Crystals that contain fluorine with a chosen minimum direct gap

Among 8 crystals that contain fluorine, one is wanted with a minimum direct gap of 3.3 eV, give or take 0.1 eV. The minimum direct gap comes from LDA+U calculations in SIESTA, run for one candidate at a time.

Earlier calculations already give the volume per atom for every candidate, as listed here.

```
candidate        volume per atom (Å³)
BaCuSF (P4/nmm)                  17.9
MnF2 (rutile)                    12.5
Ti2BrN2F (Pmm2)                  14.3
BaAgSF (P4/nmm)                  19.6
ZnF2 (rutile)                    11.1
NiF2 (rutile)                    10.5
MgF2 (rutile)                    10.6
FeF2 (rutile)                    11.6
```

As a guide, earlier results show that crystals that contain fluorine with a larger volume per atom mostly have a smaller minimum direct gap.

Starting with MgF2, the calculation gives 6.8 eV. Since the result is above the target, a crystal with a larger volume per atom comes next. BaCuSF, at 17.9 Å³, gives 1.9 eV. To bring the value up, a crystal with a smaller volume per atom is needed. MnF2, with a volume per atom of 12.5 Å³, gives 3.3 eV. MnF2 comes in at 3.3 eV, which meets the target.